To find the strain along [001] under uniaxial stress at which WSnO5 (Pm) has a volume per atom of 14.27 Å³ (within 0.03 Å³), I ran PET-OMat-S calculations in UPET. Only 0, +1.2, +2.4 and +3.6 % are available as settings for the runs.

The first run is at +3.6 % and gives 14.62 Å³. So far the value is too high. The next setting follows from the fact that stretching a crystal usually gives it more volume, which points to +1.2 %. Its result is 14.37 Å³. The straight line through the two most recent points crosses the target at about +0.2 %. Running at 0 %, the nearest option, gives 14.22 Å³. There is no setting between 0 % and +1.2 %, and the target of 14.27 Å³ sits between their results without either being within the tolerance. The closest is 0 %, giving 14.22 Å³. A linear estimate for the target is about +0.4 %.